Maximum atomic spin moment of FeO (rock salt) as a function of share of Fe replaced by Mg

Which share of Fe replaced by Mg brings the maximum atomic spin moment of FeO (rock salt) to 3.57 μB? We accept results within 0.01 μB. Each run is done with VASP at the PBEsol level. The list of possible settings is fixed: 0, 25, 50 and 75 %. Runs at other settings are not possible.

The search begins at 0 %, with a result of 3.60 μB. The opening run used one end of the settings. Its value is above what we want. Only the settings on one side can help now. With 25 %, the result is 3.59 μB. A straight line through the last two points hits the target near 75 %. Running at 75 %, the closest setting, gives 3.49 μB. The target lies between the results at 25 % and 75 %. So the next run is at 50 %, between them. It gives 3.57 μB. The result falls within the tolerance. The search is done, with four runs in total.

This table gathers all runs described so far. Each row is one run, in order.

```
share replaced (%)  max. spin moment of an atom (μB)
0                                               3.60
25                                              3.59
75                                              3.49
50                                              3.57
```